**The volume per atom of ZrSiC2 (R3m) as a function of the pressure**

Which pressure brings the volume per atom of ZrSiC2 (R3m) to 13.047 Å³, within 0.060 Å³, was established by successive LDA calculations with SIESTA 5.4.2. Calculations are available only at 0, 5, 10 and 20 GPa, so the search is confined to these settings.

At 20 GPa, the initial run yields 11.796 Å³.
It is known that pressure lowers the volume per atom. As the result so far was too low, the search continued with 10 GPa, yielding 12.336 Å³.
The straight line connecting the two latest results crosses the target at about −3.2 GPa, and the nearest available choice, 0 GPa, gives 13.009 Å³.
This lies within the tolerance, and the search ended there.